In this example we search among 8 crystals of space group Cmmm. The goal is a density of states near the Fermi level of 0.12 states/eV per atom, within 0.01 states/eV per atom. We run PBE+D3(BJ) calculations in VASP 6.6.1, one candidate after another. Earlier calculations give the volume per atom of each candidate. The table below lists these values.

```
candidate,volume per atom (Å³)
InAuH4,11.720
Ni2Ru3Si3Ge2,12.445
AlAuH4,10.175
GaAuBr4,27.893
OsI2Br2,28.498
TiSiN2F2,10.970
Ni2Ir3Si3Ge2,13.741
GaAuH4,10.861
```

The volume per atom is a good guide here. For crystals of space group Cmmm, earlier results show that a larger volume per atom mostly means a higher density of states near the Fermi level. We choose candidates with this in mind.

Let us begin with Ni2Ir3Si3Ge2. Its density of states near the Fermi level is 0.34 states/eV per atom. The result is above what we want. We turn to GaAuH4, which has a smaller volume per atom of 10.861 Å³. Its calculation gives 0.03 states/eV per atom. A straight line through the last two results puts the target at a volume per atom of about 11.697 Å³. Of the remaining candidates, InAuH4 comes nearest (11.720 Å³), and it gives 0.08 states/eV per atom. This falls short of the target. Next we look for a larger volume per atom. We take Ni2Ru3Si3Ge2, whose volume per atom is 12.445 Å³. It yields 0.32 states/eV per atom. After four runs, the search has not found the crystal it was looking for. The search rule and the results so far both point to a volume per atom between 11.720 Å³ and 12.445 Å³. We checked the remaining candidates against this range. None of them falls inside it. For comparison, the closest result was 0.08 states/eV per atom, for InAuH4.